At which share of Li replaced by Ag does Li (fcc) reach a bulk modulus of 28 GPa, within 5 GPa? PBEsol calculations in VASP answer this. The calculations can be run at 0, 25, 50, 75 and 100 % and at no other setting.

A first run at 100 % yields 118 GPa. With the extreme setting the value is too high, which leaves settings on one side only. 75 % comes next and gives 86 GPa. A linear estimate puts the target at about 30 %, so 25 % is next and gives 28 GPa. This lies within the tolerance. Done after three runs.

The runs are listed below in the order in which they were made.

<table>
<tr><th>share replaced (%)</th><th>bulk modulus (GPa)</th></tr>
<tr><td>100</td><td>118</td></tr>
<tr><td>75</td><td>86</td></tr>
<tr><td>25</td><td>28</td></tr>
</table>